Find, among 12 crystals of space group Imma, one with a maximum zone-centre phonon frequency without LO shift of 612.11 cm⁻¹ within 20.00 cm⁻¹. Each candidate is calculated in turn with r2SCAN in the unnamed code.

Start from mean nearest-neighbour distance, known for each candidate from earlier calculations.

```
candidate  mean nearest-neighbour distance (Å)
Ca2SnO4                                   2.13
MgGaInO4                                  2.02
GaInCdO4                                  2.06
YAlO3                                     1.96
PtSnS4                                    2.43
Mg2SnO4                                   2.02
HfSnSe4                                   2.69
Ca3SiSe                                   2.85
Cd2SnO4                                   2.11
HfSnS4                                    2.55
PtSnSe4                                   2.55
HfSnTe4                                   2.91
```

Use the trend found earlier for crystals of space group Imma: a larger mean nearest-neighbour distance mostly means a lower maximum zone-centre phonon frequency without LO shift.

The first candidate is Mg2SnO4, with a maximum zone-centre phonon frequency without LO shift of 655.97 cm⁻¹. To bring the value down, we choose a larger mean nearest-neighbour distance. GaInCdO4 has 2.06 Å and gives 649.82 cm⁻¹. This is too high, so a crystal with a larger mean nearest-neighbour distance comes next: Ca2SnO4, with a mean nearest-neighbour distance of 2.13 Å. It gives 609.85 cm⁻¹. This crystal meets the tolerance and ends the search.